Which of the crystals of space group R3m reaches a target density

Among 15 crystals of space group R3m, we look for one with a density of 4.29 g/cm³, within 0.20 g/cm³, calculating each candidate separately with BEEF-vdW in VASP. The table below lists the mean atomic mass of each candidate, which is already known.

| candidate | mean atomic mass (u) |
|---|---|
| In5SbP2N2 | 79 |
| Ti2FeCoSb2 | 76 |
| GaBAsP | 47 |
| AlIn4P5 | 64 |
| InBAsP | 58 |
| Si7C | 26 |
| AlIn4N5 | 56 |
| Ti2MnCoSb2 | 76 |
| Ti2CoRuSb2 | 83 |
| Si7Ge | 34 |
| BaTiO3 | 47 |
| AlIn4As5 | 86 |
| BSbAsP | 60 |
| Si7Sn | 39 |
| AlIn4Sb5 | 110 |

The choice here is guided by earlier results for crystals of space group R3m: a higher mean atomic mass mostly comes with a higher density.

The first candidate is Si7C, and its density comes out as 2.42 g/cm³. This is too low, so a crystal with a higher mean atomic mass is tried next: AlIn4N5, whose mean atomic mass is 56 u. It gives 6.10 g/cm³. Next comes Si7Sn, whose mean atomic mass of 39 u is closest to the linear estimate of 41 u. Its result is 2.96 g/cm³. Since the value is too low, we turn to GaBAsP, with a higher mean atomic mass of 47 u. The result is 4.42 g/cm³. This is the crystal that was sought, and no further candidates need to be checked.